### Density of Ga3AsN2 (I-4m2) as a function of biaxial strain in the (100) plane

The biaxial strain in the (100) plane is varied until the density of Ga3AsN2 (I-4m2) equals 6.12 g/cm³ to within 0.01 g/cm³. Each run is a calculation with PET-OMAD-S in UPET. Runs can be carried out at -4.5, -3, -1.5 and 0 % only.

Starting at 0 %, the value obtained is 5.94 g/cm³.

The present value is too low. As stretching a crystal usually lowers its density, the appropriate next setting is -3 %. The calculation at this setting gives 6.12 g/cm³. As this lies within the tolerance, the search terminates here.